**Target density of Sn4PbSe5 (I4/mmm) and the corresponding strain along [100] under uniaxial stress**

We require the strain along [100] under uniaxial stress that brings the density of Sn4PbSe5 (I4/mmm) to 6.365 g/cm³ (tolerance 0.005 g/cm³). Runs were made with VASP 6.6.1 at the PBE level. For this study, calculations are possible at -2.4, -1.2, 0, +1.2 and +2.4 % and at no other setting.

The initial run was made at 0 % and gave 6.332 g/cm³. The value so far is too low. Since stretching a crystal usually lowers its density, the next setting is -2.4 %, on the side this indicates. It gives 6.385 g/cm³.

The last two runs, joined by a straight line, point to about -1.5 %. The run at -1.2 %, the nearest available, gives 6.362 g/cm³. This meets the target of 6.365 g/cm³ within tolerance. The search is complete after three runs.

The runs described above are listed below in the order in which they were carried out.

\begin{tabular}{lr}
\hline
strain (\%) & density (g/cm³) \\
\hline
0 & 6.332 \\
-2.4 & 6.385 \\
-1.2 & 6.362 \\
\hline
\end{tabular}